# A target minimum direct gap among crystals that contain sulfur

Which of 17 crystals that contain sulfur has a minimum direct gap of 1.223 eV, within 0.100 eV? We calculate the minimum direct gap for one candidate at a time with WC in FLEUR. The crystal structures had been relaxed beforehand with r2SCAN. We already know the mean atomic mass of each candidate, collected in the table below.

| candidate | mean atomic mass (u) |
|---|---|
| SnS (Pnma) | 75.4 |
| ZnCd2S3 (I-4m2) | 64.4 |
| GaCuS2 (R-3m) | 49.3 |
| GaInS3 (R3c) | 56.1 |
| AlAgS2 (P6_3/mmc) | 49.7 |
| MgPbSeS (Pmm2) | 85.6 |
| Mg2SeS (P-4m2) | 39.9 |
| ZnGa2S4 (I-4) | 47.6 |
| MgZn3SeS3 (P3m1) | 49.4 |
| GaS (Pnnm) | 50.9 |
| PbS (rock salt) | 119.6 |
| Zn3HgS4 (Pm) | 65.6 |
| CdS (wurtzite) | 72.2 |
| SnS2 (Fd-3m) | 60.9 |
| AlCdSbS (R3m) | 73.3 |
| Sr2CaS3 (P-3m1) | 51.9 |
| Zn2SeS (P-4m2) | 60.4 |

Looking at earlier results for crystals that contain sulfur, a higher mean atomic mass usually comes with a smaller minimum direct gap. The search makes use of this.

We begin with GaS, whose minimum direct gap comes out as 2.000 eV.

The last result is too high, which points to a crystal with a higher mean atomic mass. For CdS, with 72.2 u, we get 1.006 eV.

The last two results, joined by a straight line, suggest a mean atomic mass of about 67.5 u. The closest remaining match is Zn3HgS4, with 65.6 u, giving 0.994 eV.

Here the trend fails: Zn3HgS4 lands further from the target, so factors other than the mean atomic mass must play a part. The search goes on. With the result below the target, we try Zn2SeS, whose mean atomic mass of 60.4 u is lower. Its result is 1.457 eV.

A straight line through the last two results puts the target at a mean atomic mass of about 63.0 u. Of the remaining candidates, ZnCd2S3 (64.4 u) comes closest, and it gives 1.128 eV.

That settles it: this is the crystal the search set out to find.